# Matching a target volume per atom in FeCl2 (C2/m) by varying the biaxial strain in the (001) plane

We want to find the biaxial strain in the (001) plane at which FeCl2 (C2/m) has a volume per atom of 20.569 Å³, allowing a tolerance of 0.080 Å³. The calculations use rev-vdW-DF2 in VASP. We were able to run the calculations at -3, -1.5, 0, +1.5 and +3 %, and at no other settings.

We begin at +3 %, which yields 21.372 Å³. With the value too high, the choice of the next setting follows from the fact that stretching a crystal usually gives it more volume. Accordingly, +1.5 % is tried next, and it yields 20.982 Å³. From a straight line through the latest two values, the target falls at roughly -0.1 %. Running the nearest setting, 0 %, gives 20.575 Å³. The search ends here, since 20.575 Å³ at 0 % lies within the tolerance.